## Search among crystals that contain selenium by bulk modulus

Calculations with PET-OMAD-S in UPET 0.3.1, done for one candidate at a time, are used to find which of 9 crystals that contain selenium has a bulk modulus of 165.62 GPa, within 2.00 GPa.

From earlier calculations, the volume per atom of every candidate is already known, as listed below.

```
candidate,volume per atom (Å³)
Mg3Cd3Se5S (P3m1),26.55
Cd3TeSeS (Imm2),28.84
Ga2TeSeS (Cc),26.65
GaInSeS (P2_1),22.63
Ba4Se3S (Pm-3m),34.50
HfSe2 (P2_1/c),22.13
Bi2SeO2 (I4/mmm),18.19
MgCdHgSe3 (P3m1),27.69
Ti2WMoSe2S2 (P3m1),15.01
```

Since earlier results for crystals that contain selenium show a lower bulk modulus mostly where the volume per atom is larger, the candidates are chosen with this in mind. For Cd3TeSeS, the first candidate, the result is 49.46 GPa. The next candidate, Ti2WMoSe2S2, has a smaller volume per atom (15.01 Å³), as the last result was too low. It gives 165.79 GPa. The target of 165.62 GPa is met within the tolerance by this crystal, and no further candidates are needed.